Tuning the band gap of MnNiP2S6 (C2) through the biaxial strain in the (001) plane

This search concerns MnNiP2S6 (C2). We want its band gap to come to 0.199 eV, within 0.007 eV, by choosing the biaxial strain in the (001) plane. Each setting is calculated with rev-vdW-DF2 in VASP. Only a fixed set of settings is available. These are -3.6, -2.4, -1.2 and 0 %.

A first run at 0 % gives 0.244 eV. The first run was made at an extreme setting. Its result was too high. That leaves only the settings on one side. The next choice is −1.2 %, which gives 0.215 eV. By a straight line through the last two points, the target lies at about −1.9 %. We run at −2.4 %, the nearest setting. This gives 0.181 eV. The settings −2.4 % and −1.2 % are neighbours. The target of 0.199 eV lies between their results. Neither result is within the tolerance. The closer one is −1.2 %, with 0.215 eV. A straight line between the two results reaches 0.199 eV at about −1.8 %.

All runs just described are gathered in the table below. Read it from top to bottom to follow the order of the work.

| strain (%) | band gap (eV) |
|---|---|
| 0 | 0.244 |
| −1.2 | 0.215 |
| −2.4 | 0.181 |